Pressure needed for a target lattice parameter c of SiC (Pnnm)

Which pressure brings the lattice parameter c of SiC (Pnnm) to 3.0082 Å, within 0.0040 Å? Calculations with PBEsol, done in ABINIT, settle this. Calculations can be done at 0, 4, 8, 12 and 16 GPa and at no other setting.

First run at 0 GPa. Result: 3.0648 Å. The value is too high. We know that pressure usually shortens the lattice parameters. So we move to 4 GPa. The result is 3.0450 Å. Drawing a straight line through the last two results points to about 11.4 GPa. The next run is at 12 GPa, the nearest possible. It gives 3.0089 Å. The target 3.0082 Å is met within the tolerance. The search ends here.

Below is the full list of runs, in the order they were carried out.

```
pressure (GPa)   c (Å)
0               3.0648
4               3.0450
12              3.0089
```